Search for a given electronic permittivity among crystals that contain yttrium

The question was which of 15 crystals that contain yttrium had an electronic permittivity of 8.465, within 0.200. The electronic permittivity was calculated for one candidate at a time with PBE in VASP. The following table lists the minimum direct gap of every candidate, as obtained in earlier calculations.

| candidate | structure | minimum direct gap (eV) |
|---|---|---|
| YAlGaN3 | Imm2 | 1.37 |
| YAlP2 | P3m1 | 1.65 |
| Y2Hf2O7 | Fd-3m | 3.32 |
| LaYAl2O6 | R32 | 4.59 |
| LaLu2YO6 | P-3m1 | 3.17 |
| YAl2N3 | P-3m1 | 1.47 |
| YScN2 | P3m1 | 2.02 |
| Y2O3 | R-3c | 4.61 |
| LiYSO | P3m1 | 2.62 |
| YAlO3 | cubic perovskite | 3.45 |
| Y2O3 | P6/mmm | 2.20 |
| NaYO2 | R-3m | 4.27 |
| LuYAl2O6 | R32 | 5.27 |
| YAuO2 | P6_3/mmc | 2.78 |
| Y3BePS4 | P-43m | 1.73 |

Earlier results for crystals that contain yttrium showed that those with a larger minimum direct gap mostly had a lower electronic permittivity, and this guided the choice of candidates.

For the first candidate, YScN2, the result was 7.035.

To raise the value, YAl2N3 was calculated next, its minimum direct gap being 1.47 eV and thus smaller. The result was 7.622.

A candidate with a smaller minimum direct gap was needed because the result was too low. YAlGaN3, with 1.37 eV, gave 8.408.

The crystal therefore met the requirement, and the search stopped here.